A search was made for the pressure that brought the volume per atom of Hf3Ti3C4 (P3m1) to 13.27 Å³, within 0.06 Å³, using calculations with r2SCAN in GPAW. No settings other than 0, 4, 8, 12 and 16 GPa could be used for the runs.

A first calculation was carried out at 0 GPa and gave 13.92 Å³. The current value was too high, and because pressure lowers the volume per atom, the search turned to the side this implied. At 8 GPa the result was 13.25 Å³. This value satisfied the tolerance set for the target, and the search finished after two runs in total.